Workflow record: lattice parameter a of B2PN (Amm2) controlled by pressure

The question was which pressure gave B2PN (Amm2) a lattice parameter a of 6.3904 Å, within 0.0200 Å. It was answered with calculations using PET-OMat-S+D3(BJ) in UPET. Only the settings 0, 1, 2 and 3 GPa were available for the runs.

At 0 GPa, the first run gave 6.7603 Å. At this point the result was too high. It is known that pressure usually shortens the lattice parameters. The search therefore moved to 1 GPa, which gave 6.6307 Å. From the last two runs, a linear estimate placed the target near 2.9 GPa. The nearest available setting, 3 GPa, gave 6.3983 Å. With the result within the tolerance around the target of 6.3904 Å, the search was complete after three runs.